NbMoN2 (P-3m1): the biaxial strain in the (0001) plane that gives a chosen Fermi velocity

At which biaxial strain in the (0001) plane does the Fermi velocity of NbMoN2 (P-3m1) come to 5.757 ×10⁵ m/s? The tolerance is 0.030 ×10⁵ m/s. Runs are done with PBE in VASP. Geometry relaxation was done separately, using r2SCAN. Calculations can be done for -2, -1, 0, +1 and +2 % and for no other settings.

The search starts at 0 %, which gives 5.931 ×10⁵ m/s.

The value lies above the target. A second run at −2 % should show the direction. It gives 6.135 ×10⁵ m/s.

By a straight line through the last two results, the target lies near +1.7 %. +2 % is the closest setting available. It yields 5.585 ×10⁵ m/s.

The last two points on a straight line give about +0.7 % for the target. The run goes to +1 %, the nearest option, and gives 5.775 ×10⁵ m/s.

This lies within the tolerance. The search ends.